The share of Se replaced by S at which As2Se3 (single layer) reaches a given mean nearest-neighbour distance

The runs below search for the share of Se replaced by S that gives As2Se3 (single layer) a mean nearest-neighbour distance of 2.2870 Å, allowing 0.0050 Å either way. They were done with PBE in GPAW. The data set contains runs for 0, 33.3, 50, 83.3 and 100 %, and for no other settings.

The first run, at 50 %, gives 2.3328 Å. Too high so far. A second point is needed to find the direction, and the run at 83.3 % gives 2.3014 Å.

From a straight line through the last two points, the target lies at about 99 %. The run at 100 %, which is closest to that, gives 2.2883 Å. This is within the tolerance, and the search ends after three runs.